# Locating the biaxial strain in the (001) plane at which LaTeO (Cmce) attains a given volume per atom

A series of SevenNet-l3i5 calculations in SevenNet was undertaken to establish the biaxial strain in the (001) plane at which the volume per atom of LaTeO (Cmce) lies within 0.020 Å³ of 23.720 Å³. Only the settings 0, +0.5, +1 and +1.5 % are open to calculation in the present work.

The initial run was made at +0.5 % and produced 23.862 Å³. The value obtained so far is too high. Since stretching a crystal usually gives it more volume, the next run was made at 0 %, which gives 23.711 Å³. The result is within the tolerance, so no further runs are required.